Which of 15 crystals of space group Pmm2 has a Debye temperature of 649.75 K, to within 20.00 K? The Debye temperature is calculated for one candidate at a time, with PET-MAD-S 1.6 in UPET 0.3.1. The table below lists the mean nearest-neighbour distance of every candidate, taken from earlier calculations.

```
candidate   mean nearest-neighbour distance (Å)
AlInAsP                                   2.491
TiTaCu6                                   2.525
Al4SbAs3                                  2.491
AlCuAg2                                   2.705
Si4Ge6SnPb                                2.445
Nb4CN3                                    2.199
AlGa5As4P2                                2.415
PtIrW2                                    2.738
Ti2Ta2CN3                                 2.134
Al3InSbP3                                 2.452
TiWCN                                     2.157
AlGa3SbAs3                                2.482
Mg3CdTe3Se                                2.701
Zr2HfTiN4                                 2.216
Al5InP6                                   2.382
```

In earlier results for crystals of space group Pmm2, crystals with a larger mean nearest-neighbour distance have usually had a lower Debye temperature. The search makes use of this trend.

The search begins with PtIrW2, for which the result is 356.67 K.

Too low. A smaller mean nearest-neighbour distance should help, so Al5InP6 is next, with a mean nearest-neighbour distance of 2.382 Å. It gives 469.48 K.

This is too low, so the next candidate should have a smaller mean nearest-neighbour distance: TiWCN, with 2.157 Å. It gives 695.81 K.

A straight line through the last two results puts the target at a mean nearest-neighbour distance of about 2.203 Å. Of the remaining candidates, Nb4CN3 comes nearest (2.199 Å), and it gives 710.19 K.

Against expectation, the result for Nb4CN3 is further from the target. This shows that the mean nearest-neighbour distance alone does not determine the outcome. We continue the search. To bring the value down, we pick a crystal with a larger mean nearest-neighbour distance: Zr2HfTiN4, at 2.216 Å. This gives 655.22 K.

That is within the tolerance, so the search ends here after five runs.